### Selecting among crystals of space group Cm by estimated Vickers hardness

Which of the 11 crystals of space group Cm has an estimated Vickers hardness of 21.51 GPa? A result within 0.10 GPa is accepted, and the estimated Vickers hardness is obtained for each candidate separately from MACE-MPA-0+D3(BJ) calculations in MACE. Earlier calculations provide the mean nearest-neighbour distance for every candidate, as given in the following table.

```json
[
  {"candidate": "Al3In3Sb3As2P", "mean nearest-neighbour distance (Å)": 2.55},
  {"candidate": "Ga6SbAs2P3", "mean nearest-neighbour distance (Å)": 2.40},
  {"candidate": "AlGaIn8As10", "mean nearest-neighbour distance (Å)": 2.57},
  {"candidate": "Si7SnC8", "mean nearest-neighbour distance (Å)": 1.90},
  {"candidate": "AlGa3In2Sb5As", "mean nearest-neighbour distance (Å)": 2.62},
  {"candidate": "Ga3In2As5", "mean nearest-neighbour distance (Å)": 2.50},
  {"candidate": "Ga5InAs5P", "mean nearest-neighbour distance (Å)": 2.45},
  {"candidate": "AlGa3In2Sb3As3", "mean nearest-neighbour distance (Å)": 2.54},
  {"candidate": "AlGa3In2Sb6", "mean nearest-neighbour distance (Å)": 2.68},
  {"candidate": "Al6GaP7", "mean nearest-neighbour distance (Å)": 2.36},
  {"candidate": "Al3Ga2InAs5P", "mean nearest-neighbour distance (Å)": 2.43}
]
```

Earlier results for crystals of space group Cm show a tendency for a larger mean nearest-neighbour distance to go with a lower estimated Vickers hardness, and this tendency guides the search.

1. For Al3Ga2InAs5P, taken first, the estimated Vickers hardness comes out as 5.14 GPa.
2. Since the result falls short of the target, the next candidate should have a smaller mean nearest-neighbour distance. Si7SnC8 is chosen (1.90 Å), and 21.57 GPa is obtained.

Since the target of 21.51 GPa is met within the tolerance, this crystal is taken as the answer.